### Reaching a target volume per atom in ScNbGe2O6 (Amm2) by varying the biaxial strain in the (001) plane

Which biaxial strain in the (001) plane gives ScNbGe2O6 (Amm2) a volume per atom of 13.004 Å³, within 0.020 Å³? We find out by calculation with PBEsol in SIESTA. Runs are available only at -3, -2, -1 and 0 %.

The starting point is -1 %. There the value is 13.225 Å³. At this point the value is too high. A known fact helps here: stretching a crystal usually gives it more volume. It points the search toward -3 %. The value for -3 % is 13.015 Å³. The target was 13.004 Å³. This result lies within the tolerance, so we stop after two runs.